Sought is the biaxial strain in the (100) plane at which AlInP2 (P-4m2) has a minimum direct gap of 1.243 eV (within 0.020 eV). Calculations with PBEsol in Quantum ESPRESSO 7.5 are used for this. No settings other than 0, +0.8, +1.6 and +2.4 % are accessible for the runs.

A starting run at 0 % yields 1.648 eV. Too high a value was returned by the first run, made at an extreme setting. This left settings on a single side, of which +1.6 % was taken next. It gave 1.391 eV. A straight line through the last two runs reaches the target at about +2.52 %. The nearest available setting, +2.4 %, gives 1.243 eV. The target of 1.243 eV is reached within the tolerance. No further settings were tried.